## Search over pressure for a given lattice parameter b of Zr3HfO8 (Amm2)

The question addressed here is at which pressure the lattice parameter b of Zr3HfO8 (Amm2) comes to 7.132 Å, allowing a deviation of 0.007 Å. Calculations with PBE, run in VASP, are used to answer it. The settings available for runs are 0, 5, 10 and 15 GPa, and each run uses exactly one of them.

Starting at 15 GPa, the value obtained is 7.091 Å. The value so far was too low, and since pressure usually shortens the lattice parameters, the search moved to 5 GPa, which gave 7.177 Å. From a straight line through the previous two points, the target should lie at about 10.2 GPa. The run at 10 GPa, the closest setting available, returns 7.132 Å. The result falls within the tolerance around the target 7.132 Å, which ended the search after three runs.